Task: tune the share of Zn replaced by Hg until ZnS (wurtzite) has a density of 7.08 g/cm³, within 0.20 g/cm³. All runs are Stillinger-Weber in LAMMPS 22 Jul 2025. The available settings are limited to 0, 25, 50, 75 and 100 %, and the answer must be sought among these.

Starting point 0 %, result 4.10 g/cm³. First run was at the edge of the available settings, and the value fell short. That leaves only settings on one side to try. Running 50 % next: 6.14 g/cm³.

Going by a linear estimate, about 73 %. The nearest setting is 75 %, giving 6.96 g/cm³. That matches 7.08 g/cm³ within the tolerance. Search finished.